To find which of 11 crystals that contain arsenic reaches a volume per atom of 27.608 Å³ within 0.500 Å³, the candidates are calculated one after another with VASP at the PBE+D3(BJ) level.

The following table records the mean atomic mass, already known for every candidate.

```
candidate          mean atomic mass (u)
AsHS3 (R-3)                          34
YAsTe2Se2 (P-6m2)                    96
Cu2AsCl (P-6m2)                      59
AlB2As3 (Amm2)                       46
Sb3AsTe3Se3 (R3m)                   106
Sn4As3P (Pm-3m)                      91
Al3B4AsN8 (Pmm2)                     19
InB3As2N2 (Imm2)                     41
B4As2PN (Pmm2)                       30
LiMgAs (P4/nmm)                      35
TaPtAs2Br2 (Pm)                     114
```

Among crystals that contain arsenic, earlier results indicate that a higher mean atomic mass mostly goes together with a larger volume per atom, which served as a guide in selecting the next candidate.

The first candidate is AsHS3, whose volume per atom comes out as 16.206 Å³.

Because the last value is too low, Sb3AsTe3Se3 is chosen next for its higher mean atomic mass of 106 u, yielding 27.618 Å³.

This value matches the target of 27.608 Å³ within the tolerance, so this crystal is the one sought.